Here we look for a biaxial strain in the (001) plane that brings the density of SrTiO3 (I4/mcm) to 4.99 g/cm³. The tolerance is 0.01 g/cm³. The runs use PET-OMat-S in UPET 0.3.1. Pick from -3.6, -2.4, -1.2 and 0 %. Those are the only settings we can run.

Our first setting is -1.2 %. It gives 5.06 g/cm³. With the value too high, we look to what we know: stretching a crystal usually lowers its density. This points to 0 %, which gives 4.98 g/cm³. Good, that is within the tolerance. No more runs are needed.